Screening films that contain selenium for a chosen electron affinity

An electron affinity of 5.03 eV, within 0.09 eV, is sought among 13 films that contain selenium, calculating the candidates one by one with PBEsol in GPAW.

Earlier calculations give the band gap of each candidate, as listed in the table below.

| candidate | crystal structure | film | band gap (eV) |
|---|---|---|---|
| RuSe2(001) | Pa-3 | 11.9 Å | 0.461 |
| Cd3Hg3TeSe2S3(10-10) | P31m | 19.3 Å | 0.443 |
| Cd2SeS(100) | Pmn2_1 | 8.4 Å | 1.505 |
| Ga2SeS2(010) | Cc | 6.6 Å | 1.920 |
| Zn2BeSeS2(010) | Imm2 | 5.6 Å | 2.107 |
| MgScSe2I(100) | I-4m2 | 8.5 Å | 0.794 |
| TeSe5(100) | C2 | 15.8 Å | 0.348 |
| Ge3Sn2Te3Se2(010) | Cm | 4.2 Å | 0.487 |
| K4TeSe(11-20) | R-3m | 11.1 Å | 1.829 |
| TiSnSe4(110) | Imma | 7.8 Å | 0.244 |
| Ca4Sb2Se(11-20) | P-6m2 | 12.4 Å | 0.881 |
| Ge4Te2SeS(010) | Cm | 10.0 Å | 0.590 |
| MgCdSeS(11-20) | – | 8 Å, Se at the surface | 2.040 |

For films that contain selenium, earlier results show that a larger band gap mostly goes with a smaller electron affinity, and this guides the choice.

Starting with Ge4Te2SeS(010), the result is 4.17 eV. Since the result is too low, TiSnSe4(110) is taken next, with its smaller band gap of 0.244 eV. It gives 5.47 eV. A linear estimate from the last two results places the target near a band gap of 0.361 eV. The closest remaining candidate is TeSe5(100) (0.348 eV), which gives 5.15 eV. Since the result is too high, Cd3Hg3TeSe2S3(10-10) is taken next, with its larger band gap of 0.443 eV. It gives 4.99 eV. The result meets the target of 5.03 eV within the tolerance, so this is the crystal sought.